## Finding the biaxial strain in the (001) plane that gives Nb2Pd3Se8 (Pbam) a chosen band gap

The aim was to find the biaxial strain in the (001) plane that brings the band gap of Nb2Pd3Se8 (Pbam) to 0.442 eV, within 0.010 eV. I calculated it with rev-vdW-DF2 in CP2K 2026.2. For the structures I relied on a prior relaxation with r2SCAN. Only the settings -2, -1, 0, +1 and +2 % are open to calculation here.

A first calculation at 0 % gives 0.547 eV. This is above the target. To learn which way to go, I made a second run at +2 % and obtained 0.628 eV. Drawing a straight line through the last two points puts the target at about -2.6 %. At -2 %, the closest available setting, the result is 0.438 eV. The run at -2 % gives 0.438 eV and meets the target of 0.442 eV, after three runs.